This search targets a density of 5.176 g/cm³ (within 0.040 g/cm³) for Al3BSb4 (Pmm2) by varying the pressure. All runs use PBEsol in VASP 6.6.1. The settings available to me were 0, 1.5, 3 and 4.5 GPa, and I have no results in between.

I begin at 0 GPa, where I find 4.733 g/cm³. At this point my result was too low. It is known that pressure raises the density, so the next setting I chose was 1.5 GPa, and it yielded 4.945 g/cm³.

A straight line through the last two runs reaches the target at about 3.1 GPa. The nearest available setting is 3 GPa, which gives 5.164 g/cm³. This matches the target of 5.176 g/cm³ within the tolerance, so I stopped the search after three runs.

The table below lists all runs described above, in the order in which I performed them.

| pressure (GPa) | density (g/cm³) |
|---|---|
| 0 | 4.733 |
| 1.5 | 4.945 |
| 3 | 5.164 |